## Crystals of space group P3m1: looking for a suitable longitudinal speed of sound

To find a crystal with a longitudinal speed of sound of 2.86 km/s (within 0.20 km/s) among 15 crystals of space group P3m1, I ran PET-OMAD-S calculations in UPET 0.3.1, one candidate after another. Earlier calculations already give us the mean nearest-neighbour distance for every candidate, listed here:

| candidate | mean nearest-neighbour distance (Å) |
|---|---|
| Zn5CdTe3S3 | 2.44 |
| Al2PN | 2.03 |
| MgZnO2 | 1.97 |
| Cd8Te3SeS4 | 2.58 |
| HfTaNb2C2 | 2.20 |
| Zn2CdSe3 | 2.47 |
| SnPbSeS | 2.90 |
| Ga3SbAsP | 2.43 |
| HfNb3Si2C6 | 1.99 |
| ZnHgS2 | 2.37 |
| MgSiN2 | 1.79 |
| Al3AsPN | 2.16 |
| ScAlGa4N6 | 1.95 |
| ZrSi3Ge3C | 2.23 |
| AlGa3P4 | 2.36 |

Past results for crystals of space group P3m1 show the mean nearest-neighbour distance and longitudinal speed of sound moving in opposite directions for the most part, with a larger mean nearest-neighbour distance generally meaning a lower longitudinal speed of sound. That shaped the order of the search.

For AlGa3P4, the first candidate, the longitudinal speed of sound came out as 6.07 km/s.

That is too high, so the next candidate had a larger mean nearest-neighbour distance: Cd8Te3SeS4, at 2.58 Å. It gave 3.49 km/s.

Too high, so I moved to a crystal with a larger mean nearest-neighbour distance, namely SnPbSeS (2.90 Å), which gave 2.87 km/s.

This crystal fits the target, so no further candidates needed checking.